To find a crystal among 10 crystals of space group I4/mmm with an elastic constant C11 of 212.5 GPa (within 20.0 GPa), candidates were calculated one after another at the SevenNet-l3i5 level using SevenNet. The mean nearest-neighbour distance of each candidate is known from earlier calculations and is listed in the following table.

| candidate | mean nearest-neighbour distance (Å) |
|---|---|
| Cs2RbBr3 | 3.58 |
| Cs2RbI3 | 3.81 |
| Cd4CF4 | 2.32 |
| Ti3C2N | 2.15 |
| Co4Cu3Ag | 2.55 |
| Sc2GaN3 | 2.15 |
| ZrHfTi2N4 | 2.20 |
| Ta3NbAl4 | 2.86 |
| Cs2RbCl3 | 3.42 |
| Ce2AuO4 | 2.27 |

Among crystals of space group I4/mmm, a larger mean nearest-neighbour distance has mostly gone with a lower elastic constant C11 in earlier results, and the choice of candidates is guided by this. Calculated first, ZrHfTi2N4 has an elastic constant C11 of 506.7 GPa. As the result is too high, Ta3NbAl4 was taken next because of its larger mean nearest-neighbour distance, 2.86 Å, and it gives 187.1 GPa. As the result is too low, Co4Cu3Ag was taken next because of its smaller mean nearest-neighbour distance, 2.55 Å, and it gives 207.0 GPa. With this result, the search has found the crystal it was looking for, after three runs.